## Pressure as a handle on the band gap of InGaZnO4 (R3m)

Task: find the pressure at which the band gap of InGaZnO4 (R3m) reaches 1.17 eV, within 0.01 eV. Each trial is a PBE calculation in the unnamed code. Keep in mind that calculations are possible at 0, 0.9, 2.1 and 9 GPa only.

Starting at 0 GPa, the result is 1.11 eV. Since the starting setting was an extreme one and its result came out too low, the search can only move in one direction. Trying 0.9 GPa gives 1.14 eV. The last two runs, joined by a straight line, point to about 1.80 GPa. At 2.1 GPa, the nearest setting available, the result is 1.17 eV. That is close enough to 1.17 eV to lie within the tolerance, so the search stops after three runs.

In the table that follows, the runs described above are given in the same order as they were run.

```
pressure (GPa)  band gap (eV)
0                        1.11
0.9                      1.14
2.1                      1.17
```